Searching crystals of space group Fmmm for a wanted Fermi velocity

The aim here is to find, among 11 crystals of space group Fmmm, one with a Fermi velocity of 2.0 ×10⁵ m/s to within 0.2 ×10⁵ m/s. Each candidate is calculated in turn using PBEsol in VASP.

Each candidate's mean nearest-neighbour distance has been calculated before, and the values are gathered here.

```json
[
  {"candidate": "NaSn2", "mean nearest-neighbour distance (Å)": 3.1228},
  {"candidate": "Al2Mo", "mean nearest-neighbour distance (Å)": 2.6567},
  {"candidate": "Mn2Co", "mean nearest-neighbour distance (Å)": 2.3708},
  {"candidate": "CoW2", "mean nearest-neighbour distance (Å)": 2.5342},
  {"candidate": "Nb2W", "mean nearest-neighbour distance (Å)": 2.7602},
  {"candidate": "TiW2", "mean nearest-neighbour distance (Å)": 2.7127},
  {"candidate": "AlW2", "mean nearest-neighbour distance (Å)": 2.6797},
  {"candidate": "GaIn2", "mean nearest-neighbour distance (Å)": 3.0240},
  {"candidate": "TiMo2", "mean nearest-neighbour distance (Å)": 2.6702},
  {"candidate": "Nb2Mo", "mean nearest-neighbour distance (Å)": 2.7159},
  {"candidate": "VW2", "mean nearest-neighbour distance (Å)": 2.6263}
]
```

Earlier work on crystals of space group Fmmm suggests a helpful rule for them: where the mean nearest-neighbour distance is larger, the Fermi velocity is mostly higher as well. This guides the choice. Starting with GaIn2, the calculation gives 12.2 ×10⁵ m/s. Since the result is above the target, the next candidate should have a smaller mean nearest-neighbour distance. We pick Mn2Co (2.3708 Å), which gives 2.1 ×10⁵ m/s. That settles it: this is the crystal the search set out to find.